The question is which of 15 crystals of four elements has a formation energy of -1.377 eV/atom, within 0.080 eV/atom. The formation energy is calculated with PBEsol in VASP, one candidate at a time. Each candidate has a known mean atomic mass. These values are listed here.

```
candidate            mean atomic mass (u)
TaNbO4F2 (Pmmm)                        47
Li2MnFeO4 (P2)                         24
TaVRu2O8 (Cmm2)                        47
TiCuPtW (P4mm)                        123
NbIr2RuO8 (Imm2)                       59
Fe2Co3Ni2Pt7 (P4mm)                   127
Y3Sc2InN6 (Pm)                         46
Ni3Sn2IN (R3m)                         79
LiMg2Co3O8 (R3m)                       26
ScIn3Cu4O8 (P2/m)                      48
Cu3Ag7Pd2Sn4 (Pm)                     102
PdPt3Ir2Si3 (Amm2)                    129
Sr3FeIrO6 (R-3c)                       55
NaLiB2C2 (P-6m2)                       13
ScTaGa2Pd2 (Pmc2_1)                    96
```

Earlier results for crystals of four elements show a trend. Those with a higher mean atomic mass mostly have a higher formation energy. This trend guides the choice of candidates.

The search starts with Cu3Ag7Pd2Sn4. The result is -0.095 eV/atom.

The result is above the target. The next candidate should have a lower mean atomic mass. That is TaNbO4F2, at 47 u, which gives -2.859 eV/atom.

From a straight line through the last two results, the mean atomic mass should be about 76 u. Ni3Sn2IN, with 79 u, is the nearest one left. It gives -0.010 eV/atom.

The last two results, joined by a straight line, suggest a mean atomic mass of about 64 u. NbIr2RuO8 is nearest among those left, at 59 u. It gives -1.415 eV/atom.

This matches the target of -1.377 eV/atom within the tolerance. The search ends with this crystal.